We look for the biaxial strain in the (001) plane that brings the mean nearest-neighbour distance of CaCrO4 (I4_1/amd) to 1.789 Å, with a tolerance of 0.001 Å. Each run uses revPBE in SIESTA. Only the settings -1.5, -0.75, 0, +0.75 and +1.5 % are available for runs.

The first run, at 0 %, gives 1.799 Å.

The current value is too high. From physics we know that stretching a crystal usually moves its atoms apart, so -1.5 % is the sensible next choice. It yields 1.789 Å. With this result the search is complete.